Finding a crystal with the right volume per atom among crystals of space group R-3c

Here there are 9 crystals of space group R-3c, and the goal is the one whose volume per atom comes to 10.804 Å³, within 0.600 Å³. Each candidate is calculated separately with SevenNet-l3i5, using SevenNet. Here is the mean atomic mass for each candidate, known before we start:

| candidate | mean atomic mass (u) |
|---|---|
| InBO3 | 34.7 |
| GaInSe3 | 84.3 |
| LaAlO3 | 42.8 |
| ScInSe3 | 79.3 |
| GaBO3 | 25.7 |
| Y2O3 | 45.2 |
| TiBO3 | 21.3 |
| AlBO3 | 17.2 |
| LiBiO3 | 52.8 |

Among earlier results for crystals of space group R-3c, those with a higher mean atomic mass mostly have a larger volume per atom, so that is what guides the choice here.

Beginning with LiBiO3, we get a volume per atom of 12.576 Å³. The value lies above the target. A crystal with a lower mean atomic mass should help, so Y2O3 (45.2 u) is next, giving 14.963 Å³. That went the wrong way: Y2O3 takes us further from the target, which shows the mean atomic mass alone doesn't decide it. We keep going. We're above the target, so we pick InBO3, whose mean atomic mass of 34.7 u is lower. That gives 10.892 Å³. That matches the target of 10.804 Å³, so this is the crystal the search was after.